The question is which of 9 sheets that contain sulfur reaches a density of states near the Fermi level of 0.448 states/eV per atom, within 0.006 states/eV per atom. Each candidate is calculated in turn, with PBE+D3(BJ) in VASP.

Earlier calculations give the mean nearest-neighbour distance of each candidate. The table lists them.

```
candidate                          form  mean nearest-neighbour distance (Å)
HfVS4                          4 layers                               2.4093
VSn2Se5S                   single layer                               2.5065
NbPtSnS6                       2 layers                               2.4297
VS2        turned 180°, S over a hollow                               2.3407
Nb5S8                          2 layers                               2.4525
Pt2Te2SeS                      2 layers                               2.5753
ReWTe2S2                       2 layers                               2.4905
InAsS4                     single layer                               2.4480
VMoS4                          2 layers                               2.3526
```

Guide for the search: in earlier results for sheets that contain sulfur, the density of states near the Fermi level is mostly lower where the mean nearest-neighbour distance is larger.

The search starts with Nb5S8. Result: 0.336 states/eV per atom. Below the target. Next candidate: VMoS4, with a smaller mean nearest-neighbour distance of 2.3526 Å. Result: 0.542 states/eV per atom. A linear estimate places the target near a mean nearest-neighbour distance of 2.3982 Å. The next candidate is HfVS4 (2.4093 Å), the closest of those remaining, with a result of 0.450 states/eV per atom. This crystal meets the target. The search is complete.